Finding the pressure at which AlIr (CsCl type) reaches a target change in volume per atom

Find the pressure at which AlIr (CsCl type) has a change in volume per atom of -2.33 %, within 0.10 %. The runs use AM05 in VASP. Runs are possible only at 2, 4, 6 and 8 GPa.

Start at 4 GPa: the result is -1.53 %.

One run above the target fixes no direction, so a second is made at 6 GPa, giving -2.26 %.

This is within the tolerance, and the search stops here, after two runs.